### Biaxial strain in the (10-10) plane as a means of setting the mean nearest-neighbour distance of SiC (P3m1)

Using GPAW at the PBE level, we search for the biaxial strain in the (10-10) plane at which SiC (P3m1) attains a mean nearest-neighbour distance of 1.891 Å, to within 0.001 Å. Runs are available exclusively at -0.5, 0, +0.5 and +1 %, and no intermediate settings were examined.

The search begins at 0 %, where the value is 1.898 Å. The present value is too high. Because stretching a crystal usually moves its atoms apart, the appropriate next setting is −0.5 %, and this yields 1.892 Å. Agreement with 1.891 Å is thus achieved within the tolerance, concluding the search after two runs.